Screening crystals of space group P6_3mc for a target minimum direct gap

Which of 8 crystals of space group P6_3mc has a minimum direct gap of 1.686 eV, within 0.080 eV? The minimum direct gap is calculated with SCAN in GPAW, one candidate at a time. The geometry of each crystal was taken from a previous relaxation with PBEsol.

We already know the mean atomic mass of each candidate. The values are these:

<table>
<tr><th>candidate</th><th>mean atomic mass (u)</th></tr>
<tr><td>SiC</td><td>20.05</td></tr>
<tr><td>TaInC2</td><td>79.95</td></tr>
<tr><td>NaSnN</td><td>51.90</td></tr>
<tr><td>ZnS</td><td>48.72</td></tr>
<tr><td>NbInC2</td><td>57.94</td></tr>
<tr><td>HfSiC2</td><td>57.65</td></tr>
<tr><td>Ga2InN3</td><td>49.38</td></tr>
<tr><td>AlGa2N3</td><td>34.74</td></tr>
</table>

In crystals of space group P6_3mc, as earlier results show, the minimum direct gap is mostly smaller where the mean atomic mass is higher. This points to which candidate to take.

For the first candidate, ZnS, the calculation gives 2.730 eV. Too high. A higher mean atomic mass should help, so the next candidate is NbInC2, with a mean atomic mass of 57.94 u. It gives 1.147 eV. The linear estimate from the last two results is a mean atomic mass of about 54.80 u. Of the crystals left, HfSiC2, at 57.65 u, is nearest, and it gives 1.372 eV. Since the value is too low, we choose NaSnN, whose mean atomic mass is lower, at 51.90 u. Its result is 1.732 eV. No further crystals need to be checked, since this one is within the tolerance of the target.